Which of 11 crystals that contain nickel has a maximum atomic spin moment of 2.467 μB, within 0.100 μB? Candidates are calculated one by one with revTPSS in VASP. The density of states near the Fermi level of every candidate is known from earlier calculations and listed below.

```
candidate    structure  DOS within 0.2 eV of the Fermi level (states/eV per atom)
NiPd           WC type                                                      1.818
NiRh              R-3m                                                      1.480
Ni3Pt             P2/m                                                      1.231
NiO          rock salt                                                      0.211
FeNi              R-3m                                                      0.844
Fe3NiN           Pm-3m                                                      0.841
MnFeNiPd          P4mm                                                      0.635
MnFeNiPt          P4mm                                                      0.650
FeNi         CsCl type                                                      1.397
Ni3Pt       Cu3Au type                                                      1.434
Co2NiCu4Pt        P4mm                                                      0.675
```

In earlier results on crystals that contain nickel, densities of states near the Fermi level and maximum atomic spin moments mostly move in opposite directions: a higher density of states near the Fermi level, a smaller maximum atomic spin moment. That guides the choice.

The first candidate is NiPd. Its maximum atomic spin moment comes out as 0.830 μB. To bring the value up, the next candidate has a lower density of states near the Fermi level: Ni3Pt (P2/m) (1.231 states/eV per atom). It returns 0.711 μB. Density of states near the Fermi level pointed one way, but the result for Ni3Pt (P2/m) went the other. The rule of thumb has limits. To bring the value up, the next candidate has a lower density of states near the Fermi level: MnFeNiPd (0.635 states/eV per atom). It returns 3.617 μB. A straight line through the last two results puts the target at a density of states near the Fermi level of about 0.871 states/eV per atom. Closest among those left is FeNi (R-3m) (0.844 states/eV per atom), which gives 2.536 μB. The search ends here, after four runs. This crystal is the one sought.